We sought the biaxial strain in the (001) plane at which the density of Ni3PtSi2Ge2 (P4mm) reaches 9.14 g/cm³, within 0.02 g/cm³, using PBE calculations in CP2K. Runs can be carried out only at -3, -2, -1 and 0 %, with no intermediate settings.

A first calculation at 0 % gives a value of 8.82 g/cm³. With the current value too low, the choice of the next setting follows from the fact that stretching a crystal usually lowers its density. Accordingly, -2 % is calculated next and yields 9.04 g/cm³. From a straight line through the last two points, the target should lie at roughly -2.9 %. The run at -3 %, the nearest setting available, yields 9.14 g/cm³. The result lies close enough to 9.14 g/cm³ to fall within the tolerance, and no further runs are needed.